# Search over biaxial strain in the (001) plane for a target volume per atom of ZnO (zinc blende)

Which biaxial strain in the (001) plane gives ZnO (zinc blende) a volume per atom of 12.40 Å³, to within 0.01 Å³? This is determined by calculations with PBE in Quantum ESPRESSO. No settings other than 0, +0.5, +1 and +1.5 % can be run.

Run 1, at 0 %: 12.32 Å³. The current value is too low. Since stretching a crystal usually gives it more volume, the next run uses +1 %, which gives 12.37 Å³. The last two results, joined by a straight line, reach the target at about +1.60 %. At +1.5 %, the nearest available setting, the result is 12.40 Å³. That meets the target of 12.40 Å³. Search complete.

The runs are summarized below in the order in which they were performed.

\begin{tabular}{lr}
\hline
strain (\%) & volume per atom (Å³) \\
\hline
0 & 12.32 \\
1 & 12.37 \\
1.5 & 12.40 \\
\hline
\end{tabular}